Matching a target density within a set of crystals of space group P4/mmm

Here we search for a density of 6.64 g/cm³, within 0.20 g/cm³, among 11 crystals of space group P4/mmm. Candidates are calculated one at a time with PBE in GPAW. We already know the mean atomic mass of all candidates. They are listed below.

```
candidate   mean atomic mass (u)
K2FeCuH6                    20.4
ZrVC2                       41.5
TaCo2Ir                    122.8
NbCo2Ru                     78.0
KNaTa2O6                    52.0
RbHg4As3                   139.1
MnFe3                       55.6
In3Ag                      113.1
In3Cu                      102.0
SrSc2HfO6                   45.2
Ca2ZnCdSe4                  71.7
```

For crystals of space group P4/mmm, a higher mean atomic mass mostly goes with a higher density, according to earlier results. This helps us decide which candidate to try.

1. For ZrVC2, our first candidate, the calculation gives 6.20 g/cm³.
2. That is too low, so the next candidate should have a higher mean atomic mass: KNaTa2O6, with 52.0 u. It gives 6.72 g/cm³.

This lies within the tolerance of the target, so we have found our crystal.